We looked for a crystal with a band gap of 2.4 eV, give or take 0.1 eV, among 10 crystals that contain germanium. Candidates were calculated one by one with LDA in CP2K. The crystal structures were relaxed with r2SCAN+D3(BJ) before these calculations. Here is the mean atomic mass of every candidate, known beforehand:

```json
[
  {"candidate": "Ga2Ge4O11", "structure": "P-1", "mean atomic mass (u)": 35.6},
  {"candidate": "GeBiTe3", "structure": "P-31m", "mean atomic mass (u)": 132.9},
  {"candidate": "ZnGe2H6", "structure": "P2_1/c", "mean atomic mass (u)": 24.1},
  {"candidate": "MgGeO3", "structure": "R-3", "mean atomic mass (u)": 29.0},
  {"candidate": "MgGeO3", "structure": "P4mm", "mean atomic mass (u)": 29.0},
  {"candidate": "Al2Ge4O11", "structure": "P-1", "mean atomic mass (u)": 30.6},
  {"candidate": "MgGeO3", "structure": "Pnma", "mean atomic mass (u)": 29.0},
  {"candidate": "In2Ge4O11", "structure": "P-1", "mean atomic mass (u)": 40.9},
  {"candidate": "Ge2H2O3", "structure": "R-3", "mean atomic mass (u)": 27.9},
  {"candidate": "GeP", "structure": "C2/m", "mean atomic mass (u)": 51.8}
]
```

For crystals that contain germanium, earlier results point to a rule: a higher mean atomic mass usually means a smaller band gap. That guides the choice of candidates.

The search begins with GeP, at 0.4 eV.

Too low. We move to a lower mean atomic mass and try ZnGe2H6 (24.1 u), which gives 2.4 eV.

So this is the crystal we were looking for.